Here is a search problem. Which of these 10 films with (001) faces has an electron affinity of 1.1 eV to within 0.2 eV? We answer it with PySCF at the PBE level, one candidate after another.

For each candidate, the band gap is known from earlier calculations and is shown in the table.

| candidate | crystal structure | film | band gap (eV) |
|---|---|---|---|
| Mg2TeSe(001) | – | 12 Å, Se at the surface | 0.925 |
| Rb2KF3(001) | – | 8 Å, Rb at the surface | 4.873 |
| KF(001) | – | 8 Å, K at the surface | 5.234 |
| SnS2(001) | Fd-3m | 13.2 Å | 0.758 |
| EuS(001) | rock salt | 5.8 Å | 0.315 |
| PbS(001) | rock salt | 6.0 Å | 1.634 |
| BaS(001) | rock salt | 16.1 Å | 2.175 |
| KNa2F3(001) | – | 8 Å, Na at the surface | 4.675 |
| Sr3Mn2O5(001) | – | 13 Å, Mn at the surface | 0.652 |
| Ba2Sr3O5(001) | – | 13 Å, Ba at the surface | 1.564 |

Earlier results for films with (001) faces show that those with a larger band gap mostly have a smaller electron affinity. We use this to guide the choice.

As a first try we take SnS2(001). The calculated electron affinity is 5.4 eV. That's above the target. Next is Rb2KF3(001), whose band gap is larger at 4.873 eV, and it gives 0.5 eV. Using a linear estimate through the last two points, we aim for a band gap of about 4.369 eV. That leads us to KNa2F3(001), with 4.675 eV, and the result is 1.8 eV. The search ends without finding a suitable crystal. By our rule and the values computed so far, the band gap should lie between 4.675 eV and 4.873 eV, yet none of the remaining candidates falls there. The closest result was for Rb2KF3(001), which gave 0.5 eV.